**The biaxial strain in the (0001) plane that gives PtBiSb (R3) a chosen volume per atom**

For PtBiSb (R3), the aim is to locate the biaxial strain in the (0001) plane at which the volume per atom equals 25.26 Å³ within 0.02 Å³. The runs below were done with PBE in SIESTA. For this question the available runs cover -1.5, -1, -0.5 and 0 % only.

The opening run is made at 0 % and comes out at 25.49 Å³. Given that stretching a crystal usually gives it more volume, a result that is too high calls for a move toward -0.5 %. The run there gives 25.37 Å³. Taking a straight line through the previous two runs, the target falls at about -0.96 %, and the closest setting that can be used, -1 %, produces 25.25 Å³. The result lies within the allowed deviation from the target, so the search ends after three runs.